Among 11 crystals that contain manganese, a crystal with a Debye temperature of 334 K ± 10 K is sought. Candidates are calculated one after another using SevenNet at the SevenNet-0 level.

The table below lists the mean nearest-neighbour distance of the candidates, as determined in earlier calculations.

| candidate | mean nearest-neighbour distance (Å) |
|---|---|
| MnCo6Pt (P4/mmm) | 2.5128 |
| MnInNiRh (Pmmm) | 2.6803 |
| HfTi3Mn4 (Fmmm) | 2.5913 |
| MnFe2Ni (P3m1) | 2.4398 |
| MnFeB2 (Amm2) | 1.9761 |
| Nb2Mn3Mo (R-3m) | 2.6213 |
| MgMnO3 (R-3) | 1.9482 |
| ZrMnO3 (R3c) | 2.0871 |
| LiMn2InO4 (Pmm2) | 2.1899 |
| Mn2NiIr (C2/m) | 2.4781 |
| MnFeCo2 (P4mm) | 2.4012 |

The choice of candidates is guided by earlier results for crystals that contain manganese, in which a larger mean nearest-neighbour distance mostly goes with a lower Debye temperature.

Starting with ZrMnO3, a value of 477 K was obtained. As the last result is too high, MnFeCo2, with a larger mean nearest-neighbour distance (2.4012 Å), was calculated next and gave 512 K. This step, with MnFeCo2, went the wrong way despite the rule of thumb, and the mean nearest-neighbour distance alone clearly does not settle the matter. The search is continued. Since the value was above the target, Nb2Mn3Mo was tried next, with a larger mean nearest-neighbour distance of 2.6213 Å. The result was 302 K. A linear estimate from the last two points places the target near a mean nearest-neighbour distance of 2.5878 Å. The closest remaining candidate is HfTi3Mn4, at 2.5913 Å, which yielded 293 K. The value obtained for HfTi3Mn4 runs counter to the rule of thumb, indicating that the mean nearest-neighbour distance is not all that matters. The search is therefore continued. Being below the target, the result points to a smaller mean nearest-neighbour distance. For MnCo6Pt (mean nearest-neighbour distance 2.5128 Å), the calculation gave 331 K. The target of 334 K is thereby met within the tolerance, and this crystal is identified as the one sought.